Which of the crystals that contain cadmium has the wanted effective electron mass

Problem: which of the 10 crystals that contain cadmium has an effective electron mass of 0.150 mₑ, to within 0.020 mₑ? The effective electron mass is calculated with PBEsol in Quantum ESPRESSO 7.5, one candidate at a time.

The following table lists the band gap for each candidate, taken from earlier calculations.

```
candidate           band gap (eV)
ZnCdTe2 (P3m1)              0.699
CaMg2CdI2N2 (Cmm2)          1.066
TiCd2SnO6 (R3)              2.153
ZnCd3Se4 (Pm)               0.569
Ga2CdS4 (spinel)            1.412
ZrCdF6 (R-3m)               4.295
Mg4CdS5 (R3m)               2.244
MgZn3Cd2O6 (P1)             0.471
Na2Cd3Te4 (P-43m)           0.890
Sc4ZnCdO8 (R3m)             3.258
```

For crystals that contain cadmium, earlier results show the effective electron mass is mostly larger where the band gap is larger. That points the way.

Starting with ZnCdTe2, the calculated effective electron mass is 0.071 mₑ.

Too low, so CaMg2CdI2N2 is tried next, with its larger band gap of 1.066 eV. Result: 0.478 mₑ.

Linearly, the target corresponds to a band gap of about 0.770 eV. Among the remaining crystals, Na2Cd3Te4, with 0.890 eV, is nearest. It gives 0.096 mₑ.

After three runs, the search ends without a match. The results and the guiding rule place the wanted band gap between 0.890 eV and 1.066 eV, but no remaining candidate lies within these bounds. Closest was Na2Cd3Te4, with 0.096 mₑ.